Using PBEsol in the unnamed code, we search for the biaxial strain in the (100) plane at which the density of Al2Ga2SnO8 (C2/m) equals 5.018 g/cm³ within 0.006 g/cm³. The available runs cover -1, 0, +1 and +2 %, and no other settings.

At -1 %, the first calculation gives 5.057 g/cm³. So far the value is too high. Since stretching a crystal usually lowers its density, the next run uses +1 %, which gives 4.974 g/cm³.

From a straight line through the last two points, the target should lie near -0.1 %. The closest setting we can use is 0 %, and there the result is 5.014 g/cm³. We are within the tolerance now, so the search stops here after three runs.